# Strain along [001] under uniaxial stress needed for a chosen mean nearest-neighbour distance in FeNi3 (Cu3Au type)

The question is which strain along [001] under uniaxial stress gives FeNi3 (Cu3Au type) a mean nearest-neighbour distance of 2.4564 Å, within 0.0006 Å. It was answered by calculations with PBEsol in SIESTA 5.4.2. Calculations are available only at the following settings: 0, +0.5, +1 and +1.5 %.

The first run, at +1.5 %, gives 2.4524 Å. The first run sat at one end of the available settings and its value came out too low. That leaves only the settings on one side, so the next run uses +0.5 %, which gives 2.4607 Å. A straight-line estimate through the last two runs lands at about +1.02 %. Since +1 % is the nearest available setting, that was run next, giving 2.4564 Å. The search is finished: the result lies within the tolerance, reached in three runs.

Each run discussed above appears in the table below, in the order it was performed.

| strain (%) | mean nearest-neighbour distance (Å) |
|---|---|
| 1.5 | 2.4524 |
| 0.5 | 2.4607 |
| 1 | 2.4564 |